For ZnS (wurtzite), the biaxial strain in the (0001) plane was sought at which the mean nearest-neighbour distance equalled 2.3285 Å to within 0.0010 Å. All runs used PBEsol in GPAW. Only the settings -0.75, 0, +0.75 and +1.5 % were available for runs.

Run one was done at 0 % and gave 2.3184 Å. The last result was too low. The next setting, +0.75 %, was chosen on the side indicated by the fact that stretching a crystal usually moves its atoms apart. It gave 2.3255 Å. The change was in the right direction but too small. A run further on, at +1.5 %, gave 2.3285 Å. This was within the tolerance, and the search ended after three runs.